Here, 11 sheets that contain bismuth are candidates for an effective electron mass of 0.103 mₑ, with a tolerance of 0.010 mₑ. Their effective electron masses are calculated singly with r2SCAN+D3(BJ), run in GPAW, until one fits.

Each candidate's band gap is known from earlier work of this kind and is shown in the following table.

```
candidate	form	band gap (eV)
Bi2Te3	2 layers	0.879
BiSb3Te5Se	2 layers	0.592
BiBr3	2 layers	3.226
Bi2BrClO2	single layer	2.981
Bi3SbTe6	2 layers	0.803
BiSbS3	single layer	1.522
BiI3	single layer	2.918
BiClO	single layer	3.182
BiSb3Te2Se4	single layer	1.129
Bi2Se3	2 layers	0.844
BiSbTeSe2	single layer	1.144
```

For sheets that contain bismuth, earlier work suggests a general tendency: where the band gap is larger, the effective electron mass is mostly larger as well. The search makes use of this. The first candidate is BiSbTeSe2, whose effective electron mass comes out as 0.115 mₑ. The result exceeds the target, and the search turns to a smaller band gap. The choice is BiSb3Te2Se4, at 1.129 eV, which yields 0.125 mₑ. Contrary to expectation, BiSb3Te2Se4 lies further from the target. The band gap alone does not decide the outcome, and the search goes on. Since the value is too high, the next candidate should have a smaller band gap. Bi2Te3, with 0.879 eV, gives 0.101 mₑ. This is the crystal the search was meant to find, and it took three runs to reach it.